Goal: among 10 crystals of two elements, find one whose density of states near the Fermi level is 0.270 states/eV per atom, allowing 0.010 states/eV per atom either way. We run r2SCAN in Quantum ESPRESSO 7.5 for one candidate at a time. Here are the candidates with their known mean atomic mass:

| candidate | structure | mean atomic mass (u) |
|---|---|---|
| VSi2 | P6_422 | 35.70 |
| BP | WC type | 20.89 |
| LaPd | Cmcm | 122.66 |
| W2Mo5 | C2/m | 121.06 |
| HfAl3 | I4/mmm | 64.86 |
| ScSi | Cmcm | 36.52 |
| BP | rock salt | 20.89 |
| NbSi2 | P6_422 | 49.69 |
| TiAl3 | I4/mmm | 32.20 |
| LaAu | Cmcm | 167.94 |

To choose among the candidates, we lean on earlier results for crystals of two elements. In those, a higher mean atomic mass mostly came with a higher density of states near the Fermi level.

Our first calculation is for ScSi. The result is 0.470 states/eV per atom.

Too high, so the next candidate should have a lower mean atomic mass. We take BP (WC type) (20.89 u) and get 0.272 states/eV per atom.

This crystal meets the target of 0.270 states/eV per atom within the tolerance, and the search ends.